Which of 9 crystals with the zinc-blende structure has a volume per atom of 10.410 Å³, within 0.700 Å³? I calculate the volume per atom with vdW-DF-C09 in SIESTA, one candidate at a time.

I start from the known mean atomic mass of the candidates, listed here.

| candidate | mean atomic mass (u) |
|---|---|
| ZnO | 40.7 |
| CdTe | 120.0 |
| GaAs | 72.3 |
| InAs | 94.9 |
| AlN | 20.5 |
| AlSb | 74.4 |
| MoC | 54.0 |
| AlAs | 51.0 |
| AlP | 29.0 |

Earlier results for crystals with the zinc-blende structure show that those with a higher mean atomic mass mostly have a larger volume per atom. I use this to choose the next candidate. My first run is for AlAs, and the result is 23.267 Å³. Above the target. A crystal with a lower mean atomic mass comes next, AlP with 29.0 u, giving 20.904 Å³. That is too high, so I take a crystal with a lower mean atomic mass next: AlN, whose mean atomic mass is 20.5 u. It gives 10.625 Å³. The result lies within the tolerance, so this crystal is the one sought.